Cs2SnPbBr6 (P4/mmm): adjusting share of Br replaced by Cl to reach a required density

The task is to find the share of Br replaced by Cl at which Cs2SnPbBr6 (P4/mmm) has a density of 4.2 g/cm³, to within 0.1 g/cm³. Calculations with PBEsol, run in VASP, are used for this. Calculations are available only at the following settings: 0, 16.7, 50, 83.3 and 100 %.

We begin at 16.7 %, which yields 4.4 g/cm³. The target is lower than this. A second run, at 50 %, is needed to see in which direction to proceed, and it gives 4.2 g/cm³. This agrees with the target of 4.2 g/cm³ to within the tolerance, which ends the search after two runs.